Screening crystals that contain manganese for a target density

The search looked for a density of 5.206 g/cm³, within 0.200 g/cm³, among 17 crystals that contain manganese. Each candidate was calculated in turn in VASP 6.6.1 at the r2SCAN level.

For all candidates, the mean atomic mass was known beforehand:

```
candidate      structure  mean atomic mass (u)
VMn            CsCl type                  52.9
MnCr3Co4Ge4         C2/m                  61.4
MnAlCu2          Heusler                  52.3
V2Mn2O7             C2/m                  29.4
MnCo             WC type                  56.9
MnZnS2              P3m1                  46.1
Mn2AlCo            F-43m                  48.9
CaMnC2O6             R-3                  21.5
MnSe         zinc blende                  67.0
MnCoPd6           P4/mmm                  94.0
MnCO3               R-3c                  23.0
MnFeNi3Pd3         P-4m2                  75.8
MnCo2Sn          Heusler                  72.9
LiMnF3               R-3                  23.8
Mn4Ga5Ni          P4/mmm                  62.7
Mn3MoO6              R-3                  35.7
MnCr3GaIn           P4mm                  65.9
```

The choice of candidates followed earlier results for crystals that contain manganese, in which a higher mean atomic mass mostly came with a higher density.

LiMnF3 was calculated first. Its density was 3.610 g/cm³. Since the value fell short of the target, the next candidate was V2Mn2O7, with a higher mean atomic mass of 29.4 u. Its result was 3.937 g/cm³. A straight line through the last two results put the target at a mean atomic mass of about 51.1 u. Of the remaining candidates, MnAlCu2 came nearest, at 52.3 u, and it gave 6.720 g/cm³. From the last two results, a straight line gave a mean atomic mass of about 39.8 u for the target. Mn3MoO6, at 35.7 u, was the nearest remaining crystal and gave 5.124 g/cm³. This crystal matched the target of 5.206 g/cm³, and the search was ended after four runs.